**The mean nearest-neighbour distance of Ni6Cu2PdSn3 (P-3m1) as a function of biaxial strain in the (0001) plane: locating a target value**

Using r2SCAN+rVV10 in the unnamed code, we search for the biaxial strain in the (0001) plane at which the mean nearest-neighbour distance of Ni6Cu2PdSn3 (P-3m1) equals 2.450 Å, give or take 0.003 Å. Since calculations could be done at -4.5, -3, -1.5 and 0 % only, the question must be answered among these values.

The search opens with a run at 0 %, which gives 2.521 Å. At present the result is too high. We know that stretching a crystal usually moves its atoms apart, and this points towards −3 %. That setting gives 2.481 Å.

A linear estimate based on the last two results gives about −5.3 %. The closest setting available is −4.5 %, and there the result is 2.451 Å. The result is therefore acceptable and no further runs are needed.